### Target minimum optical phonon frequency of BeO (P4_2/mnm): scan in biaxial strain in the (001) plane

At which biaxial strain in the (001) plane does BeO (P4_2/mnm) reach a minimum optical phonon frequency of 169.25 cm⁻¹, within 1.00 cm⁻¹? This is determined by calculations with PBEsol in VASP. The permitted settings are -2, -1, 0, +1 and +2 %. No other values can be requested.

Run 1: 0 %, result 181.27 cm⁻¹.

Since the result exceeds the target and one run cannot show the trend, +1 % is tried next. Result: 186.01 cm⁻¹.

A linear estimate based on the last two runs gives -2.5 %. The closest available setting is -2 %. It yields 169.50 cm⁻¹.

This value meets the target within the tolerance, and the search is finished after three runs.